Matching a target band gap within sheets that contain mercury

The search covers 13 sheets that contain mercury for a band gap of 2.64 eV, within 0.10 eV. Each candidate is run separately with PBE in VASP.

Each candidate's mean nearest-neighbour distance, taken from earlier calculations:

| candidate | mean nearest-neighbour distance (Å) |
|---|---|
| Ti2ZnHgCl4O4 | 2.134 |
| CdHgCl4 | 2.686 |
| AgHgI2 | 2.850 |
| TiHgCl2O2 | 2.191 |
| HgSnSe2 | 2.841 |
| CdHgI4 | 3.042 |
| Hg2MoO4 | 1.920 |
| HgSnS2 | 2.583 |
| Hg2WO4 | 1.940 |
| MgCdHg2Br8 | 2.770 |
| MgHgCl4 | 2.573 |
| Hg2Br3Cl | 2.445 |
| MgHgBr4 | 2.742 |

Earlier results for sheets that contain mercury show that a larger mean nearest-neighbour distance mostly goes with a smaller band gap, which guides the choice. The search starts with Hg2Br3Cl, which gives 2.96 eV. This is too high. The next candidate should have a larger mean nearest-neighbour distance. MgHgCl4, at 2.573 Å, gives 2.59 eV. That matches the target of 2.64 eV, so this is the crystal sought, found after two runs.